# The Debye temperature of crystals of four elements and the search for a target value

The task here is to find, among 11 crystals of four elements, a crystal whose Debye temperature is 418.0 K within 20.0 K. Each candidate is calculated in turn with MACE-MPA-0+D3(BJ) in MACE 0.3.16. We begin from the volume per atom of the candidates, taken from earlier calculations and given in the table that follows.

| candidate | structure | volume per atom (Å³) |
|---|---|---|
| MgTaVO6 | Amm2 | 16.2 |
| YAlGa2O6 | R3 | 10.4 |
| AlGaP2Se8 | C2 | 25.4 |
| LuSc2AlO6 | P-6m2 | 11.9 |
| Mg4ZrTiO8 | C2/m | 11.4 |
| La4C4S3O | Cm | 21.0 |
| MgZnCd2Te4 | Cm | 33.0 |
| BaSr2Ti3O9 | P-3m1 | 12.3 |
| LaScAl2O6 | R3 | 10.5 |
| Al4In2WO12 | P1 | 10.4 |
| Li2TaNbO6 | Pmm2 | 12.7 |

Among crystals of four elements, a larger volume per atom mostly goes with a lower Debye temperature, as earlier results show. This tells us which candidates to try first.

The first candidate is MgZnCd2Te4. Its Debye temperature is 162.2 K. This is too low, so the next candidate should have a smaller volume per atom. We take La4C4S3O, with a volume per atom of 21.0 Å³, and obtain 252.2 K. We are below the target, so a crystal with a smaller volume per atom comes next. For Li2TaNbO6, with 12.7 Å³, the value is 482.6 K. If the value changed linearly with the volume per atom, the target would lie at about 15.0 Å³. Of the candidates still open, MgTaVO6 (16.2 Å³) is the closest, and it gives 284.1 K. Here the search stops with no hit. The rule behind the search, applied to the results gathered so far, calls for a volume per atom between 12.7 Å³ and 16.2 Å³. No candidate left untried lies between these bounds. The best result obtained is still that of Li2TaNbO6, which gave 482.6 K.